### Search for a target estimated Vickers hardness among crystals of four elements

Using PET-MAD-S 1.6 in UPET, I went through 10 crystals of four elements one at a time to find one with an estimated Vickers hardness of 6.64 GPa, allowing 0.40 GPa.

For each candidate, the bulk modulus from earlier calculations is shown in the table.

| candidate | structure | bulk modulus (GPa) |
|---|---|---|
| AlGaAsN | Pmm2 | 107.46 |
| Al8Sb4AsP3 | I-4m2 | 61.55 |
| Ga2In2SbAs3 | Pmm2 | 54.44 |
| AlB3AsP3 | P3m1 | 118.74 |
| Al2GaInN4 | Pm | 185.46 |
| Al5InSbAs5 | Pm | 61.52 |
| AlInBP3 | Cm | 91.79 |
| AlGa2AsP2 | P3m1 | 73.71 |
| Al6As3P2N | Cm | 82.43 |
| Si4Ge4SnC | Cm | 85.72 |

In earlier results for crystals of four elements, the estimated Vickers hardness was mostly higher when the bulk modulus was higher, which I used to pick the next candidate.

First I calculated Al5InSbAs5. Its estimated Vickers hardness was 5.19 GPa.

The result fell short, so the next pick was AlGa2AsP2, which has a higher bulk modulus (73.71 GPa). That gave 6.84 GPa.

That was within the tolerance of the target, so this crystal was the one I was looking for.